Which biaxial strain in the (010) plane gives TaNbO5 (Pmn2_1) the wanted minimum direct gap

This exercise finds the biaxial strain in the (010) plane giving TaNbO5 (Pmn2_1) a minimum direct gap of 4.789 eV, within 0.020 eV. All runs are HSE06@PBE calculations in GPAW. These calculations start from structures relaxed with PBEsol. The calculations can be set up for the following settings and no others: -1.5, -0.75, 0, +0.75 and +1.5 %.

A first run at 0 % returns 4.672 eV. The result falls short of the target. A second run at -1.5 % is needed to see the trend, and it yields 4.889 eV. The last two runs define a line that meets the target near -0.81 %. Running at -0.75 %, the nearest setting, gives 4.779 eV. The deviation from the target of 4.789 eV is within the tolerance, so no further runs are needed.